## Matching a wanted band gap within crystals that contain germanium

Among 10 crystals that contain germanium, we seek one whose band gap equals 2.29 eV within 0.10 eV, evaluating the candidates one after another with PBE+D3 in CP2K. Before these calculations, the structures had been relaxed with PBE.

For each candidate, the mean atomic mass is already available, as shown in the following table.

| candidate | structure | mean atomic mass (u) |
|---|---|---|
| GeSnS2O2 | Cmmm | 47.9 |
| SiGe3Sn2N8 | C2 | 42.5 |
| Si2GeP4 | P2_1/m | 36.1 |
| Li4SiGeS6 | Cm | 26.7 |
| SiGeSn2O8 | I-4 | 38.8 |
| Si2GeC | Pmc2_1 | 35.2 |
| Si2GeSnO8 | P3 | 31.3 |
| GeO2 | Pbcn | 34.9 |
| GeO2 | P6_222 | 34.9 |
| Ge2N2O | Cmc2_1 | 37.9 |

For crystals that contain germanium, earlier results indicate that the band gap is mostly smaller where the mean atomic mass is higher, and the search made use of this.

For the first candidate, GeSnS2O2, the calculation gives 0.00 eV. The result is below the target, so Si2GeP4, with a lower mean atomic mass of 36.1 u, is calculated next and gives 0.00 eV. With the result too low, the search moves to Li4SiGeS6, whose mean atomic mass of 26.7 u is lower, and obtains 2.31 eV. Since this result lies within the tolerance, the crystal is the one sought, and no further candidates were needed.